### Searching crystals of two elements for a chosen minimum direct gap

Which of 13 crystals of two elements has a minimum direct gap of 1.76 eV, within 0.20 eV? We calculate the minimum direct gap with mBJ in VASP, one candidate at a time. Note the two steps: the structures were relaxed with HSE06, and the properties were calculated afterwards with a different method. Before the search begins, the mean atomic mass is known for every candidate. The table lists these values.

```
candidate    structure  mean atomic mass (u)
SiC                R3m                  20.0
ZnO          rock salt                  40.7
GeSe2         P4_12_12                  76.9
ZnS               P3m1                  48.7
SiC        zinc blende                  20.0
CaF2          fluorite                  26.0
ZrO2            P2_1/c                  41.1
CdSe       zinc blende                  95.7
CdP2            Pna2_1                  58.1
In2O3             R-3c                  55.5
HfO2            Pca2_1                  70.2
ZrO2          I4_1/amd                  41.1
GeSe2            I-42d                  76.9
```

Among crystals of two elements, earlier results suggest that the minimum direct gap is mostly smaller when the mean atomic mass is higher. The search makes use of this trend.

First, we calculate GeSe2 (P4_12_12). The result is 2.23 eV.

The value lies above the target. We therefore choose a crystal with a higher mean atomic mass, namely CdSe (95.7 u), which gives 1.89 eV.

Since this is close enough to 1.76 eV, we have found the crystal and stop here after two runs.